### Searching among films that contain aluminium for a given ionisation energy

The task is to find which of 13 films that contain aluminium has an ionisation energy of 5.88 eV, within 0.07 eV. The ionisation energy is calculated with PBE in VASP 6.6.1, one candidate at a time.

The following table gives, for each candidate, the band gap obtained in earlier calculations.

| candidate | crystal structure | film | band gap (eV) |
|---|---|---|---|
| ScAlGaN3(11-20) | P3m1 | 6.1 Å | 0.82 |
| Al5AsP4(100) | I-4 | 17.6 Å | 0.58 |
| Al4AsP3(010) | Cm | 7.9 Å | 1.35 |
| MgAl2C2(10-11) | P-3m1 | 7.9 Å | 1.43 |
| Al2Ga3As3P2(100) | Imm2 | 4.0 Å | 1.88 |
| LaAlO3(100) | I4/mcm | 5.4 Å | 3.55 |
| YAl2InN4(11-20) | P3m1 | 5.1 Å | 0.77 |
| GaAl3N4(11-20) | R-3m | 5.8 Å | 0.27 |
| Al5Ga2N7(11-20) | – | 11 Å, Ga at the surface | 2.57 |
| AlIn4As5(010) | Cm | 4.3 Å | 1.62 |
| AlGa2N3(010) | Imm2 | 9.5 Å | 1.94 |
| AlGa2SbP2(11-20) | P3m1 | 8.1 Å | 0.98 |
| AlGaS3(001) | C2/m | 13.8 Å | 1.40 |

In earlier results for films that contain aluminium, the crystals whose band gap is larger mostly have an ionisation energy that is higher. This trend guides the choice.

Starting with Al5Ga2N7(11-20), we find an ionisation energy of 6.03 eV. Too high. Following the rule of thumb, we choose AlGa2N3(010), whose band gap of 1.94 eV is smaller, and find 5.84 eV. Its result lies within the tolerance of the target, so this is the crystal sought, found after two runs.